Among 11 crystals that contain cobalt, the one with a maximum instantaneous d-shell moment of 1.34 μB, within 0.05 μB, is sought. The maximum instantaneous d-shell moment is calculated with PBEsol+DMFT in w2dynamics for one candidate at a time. Relaxed structures from PBEsol served as input for the calculations reported here. The calculations assume a paramagnet at 600 K.

Earlier calculations provide the maximum lasting d-shell moment for each candidate. These values are collected below.

| candidate | max. lasting moment of a d shell (μB) |
|---|---|
| FeCo6Pd (Pmm2) | 2.19 |
| Co3Ni4Pt (P2/m) | 1.12 |
| CoGe2 (I4/mcm) | 0.11 |
| Mn5CoSn6 (Immm) | 2.38 |
| Co3Ni4Cu (P2/m) | 1.13 |
| FeCo2Si (Heusler) | 2.48 |
| CoPt3 (Cu3Au type) | 1.67 |
| CaCoNiGe2 (I-4m2) | 0.35 |
| Co2Ni (I4/mmm) | 0.82 |
| CoPb (P6/mmm) | 0.29 |
| Co8Pt (I4/mmm) | 0.75 |

Among crystals that contain cobalt, earlier results show that the maximum instantaneous d-shell moment is mostly larger where the maximum lasting d-shell moment is larger. The candidates are chosen with this in mind. The search starts with Co2Ni, which gives 1.63 μB. The last result exceeds the target. A candidate with a smaller maximum lasting d-shell moment is therefore calculated: CaCoNiGe2 (0.35 μB), which yields 1.42 μB. A linear estimate from the last two results places the target near a maximum lasting d-shell moment of 0.17 μB. The closest remaining candidate is CoGe2, at 0.11 μB, which yields 1.37 μB. This crystal is therefore accepted as the one looked for, and the search is concluded.